A search for density among crystals that contain nickel

Here we search 10 crystals that contain nickel for a density of 5.3 g/cm³, to within 0.2 g/cm³. Each candidate is calculated in turn with PBEsol, using GPAW. For every candidate, the mean atomic mass is known in advance, as the table shows.

| candidate | structure | mean atomic mass (u) |
|---|---|---|
| Ga4Ni3Pt | Cmmm | 81.26 |
| NiCu2SnSe4 | I-4 | 77.55 |
| CoNiPdRuSi8 | Cm | 45.82 |
| NiCO3 | R-3c | 23.74 |
| CoNi3SiPb3 | Pm | 110.59 |
| Ni2SeS | P-6m2 | 57.10 |
| Ti2NiIrSi2 | Pmn2_1 | 67.14 |
| Sr2NiWO6 | Fm-3m | 51.38 |
| TaNiSi | half-Heusler | 89.24 |
| NiAuPd2Ge2 | P-6m2 | 102.29 |

For crystals that contain nickel, earlier data suggest the mean atomic mass and the density mostly rise together: a higher mean atomic mass usually means a higher density. This steers the search.

For the first candidate, NiAuPd2Ge2, the calculated density is 11.6 g/cm³.

That is too high, so a crystal with a lower mean atomic mass is next: CoNiPdRuSi8, whose mean atomic mass is 45.82 u. It gives 5.4 g/cm³.

This crystal meets the target, so the search is done.